Films that contain aluminium: screening for a target electron affinity

We search 12 films that contain aluminium for one with an electron affinity of 3.38 eV, within 0.06 eV, and calculate the electron affinity with PBEsol in VASP for one candidate at a time.

For each candidate, the band gap is already known from earlier calculations:

```
candidate	crystal structure	film	band gap (eV)
AlInSbP(11-20)	R3m	8.4 Å	0.868
Al2Ga3As5(100)	I-4m2	4.0 Å	1.610
Al3GaBiAs3(11-20)	R3m	8.3 Å	0.688
Al2GaP2N(100)	Imm2	5.4 Å	0.210
Al2O3(100)	–	12 Å, Al at the surface	4.376
AlGa2Bi3(100)	I-4m2	4.5 Å	0.671
AlN(110)	rock salt	22.9 Å	1.234
AlBPN(11-20)	R3m	9.5 Å	0.935
Al3GaO6(100)	–	12 Å, Ga at the surface	3.711
AlIn2Cu3O6(100)	C2/m	21.1 Å	0.176
VAlC2(11-20)	R3m	8.1 Å	0.643
AlInB2Sb4(010)	Cm	8.1 Å	0.311
```

Among films that contain aluminium, a larger band gap mostly goes with a smaller electron affinity, according to earlier results. The search uses this to pick candidates.

The first candidate is AlBPN(11-20), and its electron affinity comes out at 4.11 eV. We are above the target and move to a larger band gap: AlN(110), at 1.234 eV, yields 3.35 eV. The result identifies this crystal as the one sought, which completes the search.